Which of the crystals with the Heusler structure reaches a chosen mean nearest-neighbour distance

Among 12 crystals with the Heusler structure, we seek a mean nearest-neighbour distance of 2.55 Å, allowing a deviation of 0.01 Å. Calculations with PET-OMat-S in UPET proceed one candidate at a time.

We know the mean atomic mass of all candidates in advance, as the table below shows.

| candidate | mean atomic mass (u) |
|---|---|
| AlGaCo2 | 53.6 |
| MnInNi2 | 71.8 |
| LiCu2Ge | 51.7 |
| TiNi2Au | 90.6 |
| FeCo2Ge | 61.6 |
| CsNa2P | 52.5 |
| FeCo2Si | 50.4 |
| TiFe2Si | 46.9 |
| VCo2Pb | 94.0 |
| FeCo2Sn | 73.1 |
| Ga2CoCu | 65.5 |
| BeCo2Si | 38.7 |

The choice of candidates draws on earlier results for crystals with the Heusler structure: within this group, a larger mean nearest-neighbour distance mostly accompanies a higher mean atomic mass.

1. We begin with AlGaCo2, which gives 2.48 Å.
2. Since the result falls short of the target, the next candidate has a higher mean atomic mass. We take Ga2CoCu (65.5 u) and find 2.55 Å.

This is the crystal the search looks for, and the search ends after two runs.